The target is a minimum direct gap of 2.39 eV for Ge3N4 (P6_3/m), with a tolerance of 0.03 eV. The biaxial strain in the (0001) plane is varied, and each setting is calculated with PBE in GPAW. The crystal structures were relaxed beforehand with another method, PBEsol. Only the values -3.6, -2.4, -1.2 and 0 % can be sampled in the calculations.

The first run, at 0 %, gives 2.18 eV.

Run one used the outermost setting, and the value came out too low. The remaining settings are all on one side. The search moved to −1.2 %. This run gave 2.41 eV.

The result is within the tolerance, so the search stops. In total we made two runs.